Which thickness of a film with (11-20) faces gives ScAlN2 (P3m1) an electron affinity of 2.176 eV, within 0.002 eV? Calculations with PBE in Quantum ESPRESSO will tell us. Our options for the calculation are 5, 6.7, 8.3 and 10 Å. Any answer has to be one of these.

At 10 Å, the first calculation comes out at 2.095 eV.

Because the first run used an extreme setting and undershot, every remaining candidate lies on the same side. Next up is 8.3 Å, and it comes out at 2.171 eV.

The last step helped, but only partly, so we push on to 5 Å and get 2.569 eV.

Somewhere between 5 Å and 8.3 Å the target must be crossed, so we take 6.7 Å and get 2.176 eV.

Here the result is inside the tolerance, and the search is done after four runs.

Here are all the runs from above, listed in the order they were done.

```
thickness (Å)	electron affinity (eV)
10	2.095
8.3	2.171
5	2.569
6.7	2.176
```